This search looks for a crystal with a density of 6.268 g/cm³, within 0.400 g/cm³, among 10 crystals of space group Immm. The density is calculated with r2SCAN in the unnamed plane-wave code, one candidate at a time.

The table below gives the known mean atomic mass of each candidate.

<table>
<tr><th>candidate</th><th>mean atomic mass (u)</th></tr>
<tr><td>NiRh2</td><td>88.17</td></tr>
<tr><td>HfTiSi2O8</td><td>34.21</td></tr>
<tr><td>Li2PtO2</td><td>48.19</td></tr>
<tr><td>Sc3In2N5</td><td>43.45</td></tr>
<tr><td>Pb3Se2S</td><td>135.27</td></tr>
<tr><td>LiSi</td><td>17.51</td></tr>
<tr><td>Ti2NbVO8</td><td>30.63</td></tr>
<tr><td>Hf2Ta3C5</td><td>95.99</td></tr>
<tr><td>CdPb2TeSe2</td><td>135.39</td></tr>
<tr><td>AuPd2</td><td>136.60</td></tr>
</table>

Among crystals of space group Immm, a higher mean atomic mass mostly goes with a higher density. The search uses this to choose the next candidate.

The search begins with NiRh2, which gives a density of 11.516 g/cm³.

This result is too high. The next candidate therefore has a lower mean atomic mass. It is Ti2NbVO8, with a mean atomic mass of 30.63 u. Its result is 4.750 g/cm³.

A linear estimate from the last two results points to a mean atomic mass of about 43.54 u. The closest remaining candidate is Sc3In2N5, with 43.45 u. Its result is 6.072 g/cm³.

This crystal is the one that was looked for. The search ends here.